The mean nearest-neighbour distance is to be 2.1222 Å, within 0.0300 Å, for one of 12 crystals of three elements. Candidates are calculated singly with PET-OMAD-S, using UPET. Known values of mean atomic mass for the candidates:

```
candidate          mean atomic mass (u)
In3AgAu2 (R3m)                   141.04
Ga3AlAs4 (Pm)                     66.98
Li6TeO6 (R-3)                     20.40
SrAu2As2 (P4/nmm)                126.28
Si7GeC8 (F-43m)                   22.83
ScPdSi (Pnma)                     59.82
Sn2TeS3 (R-3m)                    76.87
Cd3SnS4 (P4/mmm)                  73.02
Ga2In5N7 (R3m)                    57.97
InAlSb2 (I-42d)                   96.33
Zr3Hf2N5 (R-3m)                   70.07
YCoO3 (R-3c)                      39.17
```

We are guided by earlier results for crystals of three elements: where the mean atomic mass is higher, the mean nearest-neighbour distance is mostly larger as well.

First, Si7GeC8: 1.8911 Å.

Below target, so the next candidate has a higher mean atomic mass. This is YCoO3, at 39.17 u, giving 1.9588 Å.

A straight line through the last two results puts the target at a mean atomic mass of about 78.61 u. Of those left, Sn2TeS3 is nearest (76.87 u) and gives 2.6396 Å.

From the last two results, a straight line places the target at about 48.22 u in mean atomic mass. We take Ga2In5N7 (57.97 u) and obtain 2.0710 Å.

Linearly, the target corresponds to a mean atomic mass of about 59.67 u. Among the remaining crystals, ScPdSi, with 59.82 u, is nearest. It gives 2.5650 Å.

After five runs, the search ends without a match. The results and the guiding rule place the wanted mean atomic mass between 57.97 u and 59.82 u, but no remaining candidate lies within these bounds. Closest was Ga2In5N7, with 2.0710 Å.